## Adjusting biaxial strain in the (0001) plane to reach a given volume per atom in TaNbCo4 (P-6m2)

The biaxial strain in the (0001) plane that brings the volume per atom of TaNbCo4 (P-6m2) to 12.927 Å³ ± 0.030 Å³ is sought, using PET-OMat-S in UPET. The answer must come from runs at -1.6, -0.8, 0, +0.8 and +1.6 %, since these are the only settings that can be computed.

Starting at 0 % gives 12.651 Å³. The current value is too low, and stretching a crystal usually gives it more volume. The search therefore moves to +1.6 %. The result there is 12.911 Å³. That meets the target within the tolerance. The search stops here after two runs.